**SrO (rock salt): finding the right pressure for a target lattice parameter a**

At which pressure does the lattice parameter a of SrO (rock salt) come to 4.930 Å, give or take 0.010 Å? We answer this with PBE runs in SIESTA. The available settings are limited to 0, 5, 10 and 20 GPa, and the answer must be sought among these.

Run 1 at 0 GPa gives 5.204 Å. 5 GPa is the next setting to try, since the current value is too high and pressure usually shortens the lattice parameters. It comes out at 5.117 Å. Going by a linear estimate, about 15.7 GPa. The nearest setting is 20 GPa, giving 4.935 Å. This falls within the tolerance of the target, and the search ends after three runs.